**Crystals of three elements: search by minimum direct gap**

Problem: which of 12 crystals of three elements has a minimum direct gap of 3.18 eV within 0.20 eV? The minimum direct gap is calculated one candidate at a time with PBE in GPAW 26.7.0. Structures: relaxed with PBEsol prior to these calculations.

The mean atomic mass of each candidate is already known and is listed below.

| candidate | mean atomic mass (u) |
|---|---|
| NaTlF2 (R-3m) | 66.34 |
| HfGe5N8 (I-4) | 46.69 |
| TaO2F (P4/mmm) | 57.99 |
| Ga5InAs6 (Pmm2) | 76.08 |
| TaAlO4 (C2/c) | 45.32 |
| GaIn3P4 (P3m1) | 67.26 |
| SrPbO2 (Pma2) | 81.70 |
| BPO4 (P1) | 17.63 |
| Sr2SnO4 (I4/mmm) | 51.14 |
| WPbO5 (I4mm) | 67.29 |
| ScAl3O6 (P-3m1) | 22.19 |
| Sn2Se3S (C2) | 84.40 |

The choice is guided by earlier results for crystals of three elements, in which a higher mean atomic mass was mostly accompanied by a smaller minimum direct gap.

Starting with Ga5InAs6, the calculated minimum direct gap is 0.24 eV. The value is below the target, which calls for a lower mean atomic mass. HfGe5N8, at 46.69 u, gives 1.53 eV. The result falls short of the target. The next candidate has a lower mean atomic mass: ScAl3O6 (22.19 u), giving 4.33 eV. The value is above the target, which calls for a higher mean atomic mass. TaAlO4, at 45.32 u, gives 3.38 eV. The tolerance is met, and this crystal is the one looked for. The search took four runs.